Matching a wanted transverse speed of sound across crystals that contain antimony

Which of 16 crystals that contain antimony has a transverse speed of sound of 1.986 km/s, within 0.060 km/s? The transverse speed of sound is calculated with MACE-MPA-0 in MACE, one candidate at a time. Table: volume per atom for each candidate, taken from earlier calculations.

```
candidate	structure	volume per atom (Å³)
In4SbAsP2	I-42m	29.51
Al5SbAs5P	Cm	23.75
InAlSb2	P-4m2	32.82
AlSb	zinc blende	29.91
Al3GaSbAs3	Pmm2	24.91
PaSb2	P4/nmm	27.31
Al4Ga2SbAs4P	C222	23.87
AlGa6Sb7	Imm2	29.83
GaB3SbP3	R3m	15.18
Cd2Sb2O7	Fd-3m	12.87
Sc2NbSbO8	Cm	14.14
Sr2GaSbO6	P4/mmm	12.89
Y4SbClO4	P2/m	18.68
AlGaInSb2As	Cm	29.67
Ba2AlSbO6	Fm-3m	13.16
LaYSb2	R-3m	32.54
```

For crystals that contain antimony, earlier results link volume per atom and transverse speed of sound: where the volume per atom is larger, the transverse speed of sound is mostly lower. This trend guides the choice.

First comes Ba2AlSbO6, whose transverse speed of sound is 3.523 km/s. The value exceeds the target. A crystal with a larger volume per atom is next, LaYSb2 with 32.54 Å³, and it gives 2.320 km/s. The result is too high. With a larger volume per atom of 32.82 Å³, InAlSb2 is next and gives 2.037 km/s. The match is within the tolerance, so the search over crystals is complete.